Calculations at the PBE0 level in PySCF were used to locate the strain along [100] under uniaxial stress at which SiGeO4 (Cmmm) attains a band gap of 5.521 eV, to within 0.008 eV. All calculations were carried out on structures that had been relaxed beforehand using r2SCAN. Runs can be carried out only at 0, +1, +2 and +3 %, with no intermediate settings.

We began at 0 %, which yields 5.683 eV. With the first run placed at one end of the range of settings and its result too high, all remaining candidates lie on a single side. Among them, +1 % comes next, and it gives 5.625 eV.

From a straight line through the last two points, the target should lie at roughly +2.8 %. The run at +3 %, the nearest setting available, yields 5.518 eV. The value is within the tolerance, which ends the search.

For completeness, every run discussed in this section is collected in the following table in chronological order.

```
strain (%)  band gap (eV)
0                   5.683
1                   5.625
3                   5.518
```